Worked exercise: using r2SCAN in VASP, determine the share of Se replaced by S for which the band gap of TlSe (I4/mcm) equals 0.383 eV to within 0.020 eV. Only the settings 0, 25, 50, 75 and 100 % can be computed. Intermediate values are not available.

We begin at 100 % and obtain 0.840 eV. The opening run, at an extreme setting, gave too high a value. That leaves settings on a single side. Next is 50 %, with a result of 0.601 eV. A linear estimate from the last two runs puts the target at roughly 4 %. The nearest setting we can use is 0 %, and there the result is 0.378 eV. We are within the tolerance, so the search is complete.

The table that follows lists each run in turn, in the order in which it was made.

| share replaced (%) | band gap (eV) |
|---|---|
| 100 | 0.840 |
| 50 | 0.601 |
| 0 | 0.378 |